## Search over thickness of a film with (111) faces for a given minimum direct gap of CdF2 (fluorite)

Task: set the thickness of a film with (111) faces so that the minimum direct gap of CdF2 (fluorite) is 3.36 eV, within 0.01 eV. Method: PBE. Program: the unnamed code. The choice of setting is limited to 9.5, 12.7, 15.8 and 19 Å.

Start at 19 Å. The run gives 3.32 eV.

The first run used a setting at one end of the range. Its value was too low. Only settings on one side remain. The next run uses 15.8 Å. It gives 3.34 eV.

The direction was right. The next run is at 9.5 Å, further along. Result: 3.40 eV.

The results at 9.5 Å and 15.8 Å bracket the target. So 12.7 Å is next. Result: 3.36 eV.

The target 3.36 eV is met within the tolerance. The search ends here.

Each run described above appears in the table, in the order in which it was made.

```
thickness (Å)  minimum direct gap (eV)
19                                3.32
15.8                              3.34
9.5                               3.40
12.7                              3.36
```